Goal: among 13 crystals of two elements, one with a density of 5.39 g/cm³, within 0.50 g/cm³. The density is calculated per candidate with PBE in the unnamed code. The following table gives the known mean atomic mass for each candidate.

\begin{tabular}{lrr}
\hline
candidate & structure & mean atomic mass (u) \\
\hline
SrF2 & fluorite & 41.87 \\
Au7W & Im-3m & 195.33 \\
Ga2S3 & Cc & 47.13 \\
CuPt & R-3m & 129.31 \\
AlRu & CsCl type & 64.03 \\
MgZn2 & cubic Laves & 51.69 \\
ScFe2 & P6\_3/mmc & 52.22 \\
LuIn3 & Cu3Au type & 129.86 \\
FeNi3 & I4/mmm & 57.98 \\
ZrTa2 & Fmmm & 151.04 \\
Hf3N4 & Fd-3m & 84.50 \\
BAs & zinc blende & 42.87 \\
GaP & R-3m & 50.35 \\
\hline
\end{tabular}

Within crystals of two elements, earlier results show that the density is mostly higher when the mean atomic mass is higher. Candidates are chosen with this in mind. For GaP, the first candidate, the calculation gives 3.98 g/cm³. This is too low, so the next candidate has a higher mean atomic mass: AlRu, with 64.03 u. It gives 7.85 g/cm³. A straight line through the last two results puts the target at a mean atomic mass of about 55.33 u. Of those left, FeNi3 comes nearest (57.98 u), and it gives 8.66 g/cm³. Against expectation, FeNi3 moved the result away from the target. The mean atomic mass alone does not decide, and the search continues. Since the value is above the target, the next choice is MgZn2, whose mean atomic mass is lower at 51.69 u. The result is 5.14 g/cm³. MgZn2 meets the target with 5.14 g/cm³. The search took four runs.